Finding a target Debye temperature among crystals that contain vanadium

Question for this entry: which of the 11 crystals that contain vanadium reaches a Debye temperature of 675 K (within 20 K)? Each candidate gets its own MACE-MPA-0 calculation in MACE.

For each candidate I already have the mean atomic mass:

| candidate | mean atomic mass (u) |
|---|---|
| TiVO4 (P-42_1m) | 27.13 |
| VRuGe2 (Heusler) | 74.32 |
| Ta3V3N4 (P4mm) | 75.17 |
| NbV4N5 (R-3m) | 36.67 |
| Ta3Nb2VN3 (Cm) | 91.29 |
| TiNbVN3 (P3m1) | 38.96 |
| TaVC2 (P2/m) | 63.98 |
| Li3V2SbO6 (C2/m) | 28.37 |
| HfVO4 (Pmc2_1) | 48.90 |
| HfVN2 (P4/mmm) | 64.36 |
| Ti3V3Al2C4 (P3m1) | 33.20 |

Among crystals that contain vanadium, a higher mean atomic mass has mostly gone with a lower Debye temperature in earlier results, so I let that guide the choice.

First run: Ta3V3N4, with a Debye temperature of 468 K. To bring the value up I chose HfVO4, whose mean atomic mass of 48.90 u is lower. Its result is 294 K. I expected HfVO4 to come closer, but it moved away. The mean atomic mass does not tell the whole story. To bring the value up I chose TiVO4, whose mean atomic mass of 27.13 u is lower. Its result is 684 K. Close enough to 675 K. This is the one.